Using LDA in VASP 6.6.1, we searched for the strain along [100] under uniaxial stress giving a density of 8.13 g/cm³ for NiPdSiGe (Pmc2_1), to within 0.01 g/cm³. The search was limited to the settings for which runs were possible, namely -2.4, -1.2, 0, +1.2 and +2.4 %.

A first run at -1.2 % gave 8.16 g/cm³. The value was too high. Since stretching a crystal usually lowers its density, the next run used +1.2 %, which gave 8.11 g/cm³. A straight line through the last two runs reached the target at about +0.2 %. The nearest available setting was 0 %, which gave 8.13 g/cm³. The value was within the tolerance, which ended the search.